Using PBE+D3(BJ) in CP2K, we went through 10 point defects in crystals that contain tellurium one candidate at a time, looking for one with a substitution energy of -0.66 eV, within 0.07 eV. Earlier calculations give the change in volume per atom for every candidate, as summarised in the following table.

| candidate | crystal structure | defect | change in volume (%) |
|---|---|---|---|
| BiSb3Te5S | R3m | Se-doped, cell of 40 atoms | -0.679 |
| AlCuTe2 | I-42d | Hg-doped, cell of 32 atoms | 1.152 |
| Cd2TeSe | P3m1 | Cl-doped, cell of 36 atoms | 1.314 |
| ZnCd2HgTe4 | I-4 | Bi-doped, cell of 32 atoms | 2.400 |
| Cd4TeSe2S | P3m1 | Hg-doped, cell of 32 atoms | 0.224 |
| Sb4Te5Se | R-3m | Pb-doped, cell of 30 atoms | 0.307 |
| Hg2TeS | P3m1 | Cd-doped, cell of 36 atoms | -0.129 |
| Zn2HgTe2Se | I-4m2 | Li-doped, cell of 30 atoms | -2.048 |
| Te | P3_121 | I-doped, cell of 27 atoms | -0.400 |
| In2BiSbTe6 | Cm | Pb-doped, cell of 30 atoms | 0.423 |

Among point defects in crystals that contain tellurium, a larger change in volume per atom has mostly gone together with a higher substitution energy in earlier results. This trend guides which candidate we try next.

We begin with Cl-doped Cd2TeSe, whose substitution energy comes out at 0.22 eV.

To bring the result down, we pick a crystal with a smaller change in volume per atom, namely Cd-doped Hg2TeS (-0.129 %), and obtain -0.67 eV.

This is within the tolerance of the target value, so this crystal is the one we were looking for, found after two runs.